**Finding the biaxial strain in the (001) plane at which Ba2TiSnO6 (P4/mmm) reaches a target density**

The aim here is to find the biaxial strain in the (001) plane at which the density of Ba2TiSnO6 (P4/mmm) equals 6.830 g/cm³ to within 0.010 g/cm³. The calculations use PBEsol as implemented in VASP. Calculations are available only at -2.25, -1.5, -0.75 and 0 %.

A first calculation at -0.75 % yields 6.789 g/cm³. So far the value is too low. It is known that stretching a crystal usually lowers its density. The next run accordingly used -1.5 % and obtained 6.856 g/cm³. The neighbouring settings -1.5 % and -0.75 % give results on either side of 6.830 g/cm³, both outside the tolerance. No setting in the search satisfies it. The best available is -1.5 %, with 6.856 g/cm³, while a linear estimate puts the target at about -1.21 %.